Target for this search: an elastic constant C11 of 116.3 GPa for Ge (diamond), within 0.6 GPa, set by choosing the pressure. The runs are done with PBEsol in Quantum ESPRESSO 7.5. Runs are possible only at the following settings: 0, 0.5, 1 and 2 GPa.

Starting at 0 GPa, the calculation gives 115.2 GPa. Too low at the extreme setting means the remaining settings are all on one side. The next run uses 1 GPa and returns 120.7 GPa. The target lies between the results at 0 GPa and 1 GPa, so the next run is at 0.5 GPa, in between. It gives 118.0 GPa. At this point the search stops with no setting inside the tolerance. For the neighbours 0 GPa and 0.5 GPa the results enclose 116.3 GPa, and the nearer one is 0 GPa, with 115.2 GPa. Drawing a straight line between the two results gives about 0.20 GPa for the target.